Share of Ga replaced by In and the band gap of GaS (R-3m)

Using DD-RSH-CAM in VASP 6.6.1, I searched for the share of Ga replaced by In at which GaS (R-3m) has a band gap of 2.56 eV, within 0.04 eV. All calculations start from structures that I relaxed earlier with r2SCAN+D3(BJ). Only the settings 0, 25, 50 and 100 % are open to calculation here.

I started at 50 %, which gives 2.35 eV.

This is below the target. To learn which way to go, I made a second run at 100 % and obtained 1.85 eV.

Taking the last two runs and joining them by a straight line gives about 29 % for the target. Running 25 %, the closest available, gives 2.57 eV.

With this result the search is finished, after three runs in total.